The goal is a crystal with a mean nearest-neighbour distance of 2.8221 Å, within 0.0300 Å, from a pool of 10 crystals of space group P-4m2. Calculations with PBE, run in VASP, check the candidates one by one. The mean atomic masses of all candidates are known from the start:

```
candidate   mean atomic mass (u)
LuNbO4                      55.3
Li2VS2                      25.8
AlGa3Sb4                    90.4
HfSn3O8                     55.2
Hf2AlAsTe2                 119.0
Li2FeCoP2                   31.8
La2MnFeSn2                 104.3
HfNbGe2O8                   45.4
RbScZnN2                    44.8
Ca2MgGe2Pb                  76.2
```

A pattern from earlier results for crystals of space group P-4m2 helps here: those whose mean atomic mass is higher mostly have a mean nearest-neighbour distance that is larger.

Calculated first, HfNbGe2O8 yields a mean nearest-neighbour distance of 1.9549 Å. The value falls short, which calls for a higher mean atomic mass. Next comes Hf2AlAsTe2, with 119.0 u, and it yields 2.8206 Å. The value lies within the tolerance, which makes this crystal the answer to the search.